The aim is to find the biaxial strain in the (0001) plane at which MnS (R-3m) has a mean nearest-neighbour distance of 2.488 Å, within 0.002 Å. The mean nearest-neighbour distance is calculated with PBEsol in GPAW. For this search, runs are limited to -3.6, -2.4, -1.2 and 0 %.

A first calculation at 0 % gives 2.520 Å.

So far the result is too high. It is known that stretching a crystal usually moves its atoms apart. The next setting is therefore -2.4 %, and it yields 2.499 Å.

The last two runs define a straight line that meets the target at about -3.7 %. At -3.6 %, the nearest setting available, the result is 2.488 Å.

The value is within the tolerance. The search ends.